The goal is an effective electron mass of 0.633 mₑ, with a tolerance of 0.020 mₑ, among 12 crystals of two elements. We work through them one by one with mBJ calculations in VASP. One thing to keep in mind: the structures were relaxed beforehand with a different method, PBEsol.

So before starting, here is the band gap of each candidate, as found in earlier calculations.

```
candidate    structure  band gap (eV)
ZnTe               R3m          2.573
SnO2             I-42d          4.493
GaF3              R-3c          8.746
AlF3              R-3c         11.305
InP        zinc blende          1.619
Na3Sb         P6_3/mmc          1.658
NaF          rock salt         11.105
Ta2O5             Pbam          4.261
Al2O3             C2/m          6.512
BaTe         rock salt          2.247
BP            wurtzite          1.925
In2O3             R-3c          3.143
```

For crystals of two elements, the band gap and the effective electron mass have mostly risen together in earlier results: a larger band gap, a larger effective electron mass. That tells us where to look next.

1. First we calculate ZnTe. The result is 0.163 mₑ.
2. Since that's too low, we look for a larger band gap. For GaF3 the band gap is 8.746 eV, and the result is 0.625 mₑ.

This result falls within the tolerance, which makes this crystal the one being looked for.